Task: find which of 9 films with (001) faces has an electron affinity of 3.728 eV, within 0.080 eV. The electron affinity is calculated for one candidate at a time with PBE0@PBE in GPAW. The geometries were taken from a previous relaxation with PBEsol.

The candidates and their band gaps, as obtained in earlier calculations, are listed here.

| candidate | crystal structure | film | band gap (eV) |
|---|---|---|---|
| Mg2ZnO3(001) | I4/mmm | 19.0 Å | 4.78 |
| BaSeS3(001) | P2_1/m | 20.4 Å | 2.62 |
| ZnO(001) | rock salt | 6.4 Å | 3.23 |
| Al4GeO8(001) | C2/m | 22.7 Å | 4.68 |
| ZrGeSO3(001) | – | 10 Å, S at the surface | 3.04 |
| YNbO4(001) | P2/c | 10.5 Å | 6.25 |
| LaNbO4(001) | I4_1/a | 11.5 Å | 6.67 |
| Ba2PbO4(001) | I4/mmm | 6.6 Å | 3.29 |
| Si5S2O8(001) | – | 9 Å, S at the surface | 4.96 |

Guiding rule, from earlier results for films with (001) faces: the band gap and the electron affinity mostly move in opposite directions, so a larger band gap points to a smaller electron affinity.

Si5S2O8(001) is calculated first and gives 3.344 eV. Too low. Moving to a smaller band gap, Al4GeO8(001) (4.68 eV) is calculated and yields 3.676 eV. That matches the target of 3.728 eV, so this crystal is the one sought. The search is complete after two runs.